# Finding the strain along [111] under uniaxial stress that gives SrTiO3 (cubic perovskite) a chosen density

At which strain along [111] under uniaxial stress does the density of SrTiO3 (cubic perovskite) reach 5.231 g/cm³, within 0.005 g/cm³? We answer this with LDA calculations in VASP 6.6.1. Our calculations admit no settings other than -1.2, 0, +1.2 and +2.4 %.

A first calculation at 0 % returns 5.291 g/cm³. The value so far is too high. Since stretching a crystal usually lowers its density, the next run moves to +1.2 %, which gives 5.260 g/cm³.

A straight line through the last two runs reaches the target at about +2.3 %. The nearest available setting is +2.4 %, and it gives 5.229 g/cm³. This lies within the tolerance, and the search ends after three runs.

All runs from the preceding discussion appear in the table below in the order of their execution.

```
strain (%)	density (g/cm³)
0	5.291
1.2	5.260
2.4	5.229
```